Finding the right biaxial strain in the (111) plane for the mean nearest-neighbour distance of Cd4Te3Se (P-43m)

The aim was a mean nearest-neighbour distance of 2.7715 Å for Cd4Te3Se (P-43m), within 0.0010 Å, by adjusting the biaxial strain in the (111) plane. All runs were PBE calculations in VASP. Bear in mind that the only settings available for runs are -1, -0.5, 0, +0.5 and +1 %.

A first calculation at 0 % came out at 2.7739 Å. So far the value had come out too high. As stretching a crystal usually moves its atoms apart, the sensible next step was -1 %, and that run gave 2.7611 Å. Since the target falls between what -1 % and 0 % gave, I did a run at -0.5 %, which lies between the two, and got 2.7674 Å. So the search ends without a match. The target, 2.7715 Å, falls between the results for the neighbouring settings -0.5 % and 0 %, and neither is within the tolerance. The closest result is 2.7739 Å, for 0 %. On a straight line between the two, the target would be met at about -0.18 %.